### A target density among crystals that contain chlorine

The aim is to find, among 9 crystals that contain chlorine, one with a density of 6.90 g/cm³, within 0.10 g/cm³. Candidates are calculated one after another with PET-OMat-S+D3(BJ) in UPET 0.3.1. The candidates and their known mean atomic masses are as follows.

```
candidate   structure  mean atomic mass (u)
K2CuCl4        P4/mmm                  40.5
Mg2BrCl3         P3m1                  39.1
Cs2NaScCl6      Fm-3m                  54.6
TaInCl8            P2                  57.9
Hf2BrN2Cl        Pmm2                  83.4
AgCl        rock salt                  71.7
YCl3             C2/m                  48.8
AsPN2Cl4           Cm                  34.5
Li2HCl           R-3m                  12.6
```

The search relies on a trend seen in earlier results for crystals that contain chlorine. Those with a higher mean atomic mass mostly have a higher density.

First comes AsPN2Cl4, with a density of 2.42 g/cm³.

The result is below the target. A crystal with a higher mean atomic mass is next, AgCl at 71.7 u, and it gives 5.71 g/cm³.

The value lies below the target, so the next candidate needs a higher mean atomic mass. Hf2BrN2Cl, with 83.4 u, gives 6.92 g/cm³.

This crystal is the one that was looked for, and the search ends after three runs.